At which biaxial strain in the (0001) plane does the volume per atom of NiAs (NiAs type) equal 14.666 Å³, within 0.030 Å³? Calculations with PET-OMat-S in UPET settle it. The search is limited to -2, -1, 0, +1 and +2 %. Runs cannot be made at any other setting.

The first run is at 0 %. It gives 14.370 Å³. So far the result is too low. Since stretching a crystal usually gives it more volume, the search moves to +1 %. That run gives 14.519 Å³. A linear estimate from the last two runs points to about +2.0 %. The closest setting that can be used is +2 %. The result there is 14.677 Å³. The result meets the target of 14.666 Å³ within the tolerance. The search stops after three runs.

All runs are collected below. The order is the order of calculation.

```
strain (%),volume per atom (Å³)
0,14.370
1,14.519
2,14.677
```